# Matching a wanted band gap within crystals that contain lead

Which of 11 crystals that contain lead has a band gap of 2.38 eV, within 0.10 eV? The band gap is computed one candidate at a time with rVV10 in VASP. Geometries come from an earlier relaxation with PBE.

Each candidate's mean atomic mass is known in advance:

| candidate | mean atomic mass (u) |
|---|---|
| Ni6Pb2B (P-62m) | 86 |
| PbSe (rock salt) | 143 |
| CaTi2PbO6 (P4/mmm) | 44 |
| PbTiO3 (I4/m) | 61 |
| Cd3Pb3Te5S (Pmmm) | 136 |
| Ge3PbSe2S2 (Imm2) | 81 |
| PbTiO3 (P4mm) | 61 |
| PbF2 (Pnma) | 82 |
| ZrTiPb2O6 (Pmm2) | 65 |
| SnPbO3 (Amm2) | 75 |
| GePbB2O6 (R-3) | 40 |

The choice uses a trend from earlier results for crystals that contain lead: where the mean atomic mass is higher, the band gap is mostly smaller. First up: Cd3Pb3Te5S, giving 0.00 eV. Fell short. Next, Ge3PbSe2S2, whose mean atomic mass is lower at 81 u, gives 0.49 eV. As the value fell short of the target, GePbB2O6, whose mean atomic mass is lower at 40 u, was calculated next and gave 3.45 eV. Since the value is too high, the next candidate is ZrTiPb2O6, whose mean atomic mass is higher (65 u). Result: 2.34 eV. That is the one, so no further candidates need to be checked.